Finding the pressure that gives AsOF (Cc) a chosen volume per atom

Calculations with HSE06+D3 in VASP determine the pressure that brings the volume per atom of AsOF (Cc) to 13.502 Å³ within 0.300 Å³. Runs are possible only at 0, 2, 4 and 8 GPa.

Starting at 0 GPa, the result is 17.395 Å³. It is known that pressure lowers the volume per atom. With the value too high, this favours 2 GPa, which gives 15.296 Å³. The last two runs, joined by a straight line, put the target near 3.7 GPa. At 4 GPa, the closest setting available: 14.185 Å³. Still short of the target after a step the right way. At 8 GPa, further on, the result is 12.867 Å³. No setting meets the target of 13.502 Å³. The neighbouring settings 4 GPa and 8 GPa bracket it, but neither is within tolerance. Closest is 8 GPa with 12.867 Å³. A linear interpolation reaches the target at about 6.1 GPa.

The table lists every run in the order performed.

| pressure (GPa) | volume per atom (Å³) |
|---|---|
| 0 | 17.395 |
| 2 | 15.296 |
| 4 | 14.185 |
| 8 | 12.867 |